Search over strain along [110] under uniaxial stress for a target band gap of AlIn2As3 (I-4m2)

The aim is a band gap of 0.912 eV for AlIn2As3 (I-4m2), within 0.006 eV, and the strain along [110] under uniaxial stress needed for it is determined by calculation (GLLB-SC, GPAW 26.7.0). The structures used here had been relaxed beforehand with r2SCAN. Only the settings -3, -2, -1 and 0 % are available for the runs.

A first run was made at -3 %, giving 0.797 eV. The first run used an extreme setting and gave too low a value. The search can therefore proceed in one direction only, and -2 % is selected next. The result is 0.836 eV.

According to a straight line through the last two points, the target lies at about -0.1 %. A run at the nearest setting, 0 %, yielded 0.911 eV. The result lies within the tolerance of the target, and no further runs are made. In total, three runs were required.